Using LAK in VASP 6.6.1, we calculate the minimum direct gap of 9 crystals of four elements one after another until one reaches 0.26 eV within 0.06 eV. A relaxation with PBE+D3(BJ) provides the crystal structures used here.

We list the known mean atomic mass of all candidates below.

| candidate | structure | mean atomic mass (u) |
|---|---|---|
| ZrSnN2Cl2 | C2/m | 51 |
| HfPtSe2S2 | P-3m1 | 99 |
| BiSb3Te5S | R3m | 124 |
| ZrSnSeS3 | P3m1 | 64 |
| ZrSnSe2S2 | P-3m1 | 72 |
| BiSbTeSe2 | R3m | 123 |
| SrGeCO | P3m1 | 47 |
| BiSb3Te3Se3 | Pm | 119 |
| WMoSe2S2 | P-6m2 | 84 |

Earlier results for crystals of four elements show that those with a higher mean atomic mass mostly have a smaller minimum direct gap, and this trend guides the choice among the candidates. A first calculation for ZrSnSeS3 gives 1.03 eV. Since the result is too high, the next candidate has a higher mean atomic mass. For HfPtSe2S2 (99 u), we obtain 1.47 eV. The calculation for HfPtSe2S2 runs against the rule of thumb and moves away from the target, so factors besides mean atomic mass play a role. We continue. Being above the target, this points to a crystal with a higher mean atomic mass, and BiSb3Te5S, at 124 u, yields 0.25 eV. This crystal meets the requirement, and no further candidates need checking.